Matching a chosen maximum zone-centre phonon frequency without LO shift within a set of crystals of three elements

The question here is which of 12 crystals of three elements has a maximum zone-centre phonon frequency without LO shift of 550 cm⁻¹, within 30 cm⁻¹. We calculate the maximum zone-centre phonon frequency without LO shift one candidate at a time, with PBEsol in the unnamed code. Earlier calculations give the mean nearest-neighbour distance of all candidates, collected in the following table.

```
candidate  structure  mean nearest-neighbour distance (Å)
Zr2Hf2O       P4/mmm                               2.4172
ZnWN2       P6_3/mmc                               2.1278
VSiGe         P4/nmm                               2.5759
ZrSeO          P2_13                               2.2865
Zr2WN3         P-3m1                               2.2134
Zn5CdTe6        P31m                               2.6386
Zn2PI          P-6m2                               2.6164
Nb3CN            R3m                               2.1686
CaCuP       P6_3/mmc                               2.5368
ZrTiO4            Pc                               1.9086
Ga2BC2        I4/mmm                               1.6909
YCr2B6          Immm                               1.9257
```

Among crystals of three elements, a larger mean nearest-neighbour distance has mostly gone with a lower maximum zone-centre phonon frequency without LO shift in earlier results, and the search uses this to choose candidates. Our first calculation is for Zn2PI, with a result of 224 cm⁻¹. Below target. Going to a smaller mean nearest-neighbour distance, we calculate ZrSeO (2.2865 Å) and get 528 cm⁻¹. Since the value is within the tolerance, this is the crystal the search was meant to find.